At which strain along [001] under uniaxial stress does the transverse strain of GaInSbN (Pmc2_1) equal -0.6 %, within 0.1 %? LDA calculations in SIESTA are used to answer this. Runs are available at -2, -1, +1 and +2 % and at no intermediate or further settings.

At -2 %, the first calculation gives 0.7 %. The result so far is too high. Since a crystal that is stretched in one direction usually shrinks across it, the next run used -1 %, which gave 0.3 %. A linear estimate from the last two results gives about +1.2 %. The closest setting that can be used is +1 %, and it gives -0.3 %. The straight line through the two most recent results crosses the target at about +2.0 %. At +2 %, the nearest setting available, the result is -0.6 %. This is sufficiently close to the target of -0.6 %, so the search ends after four runs.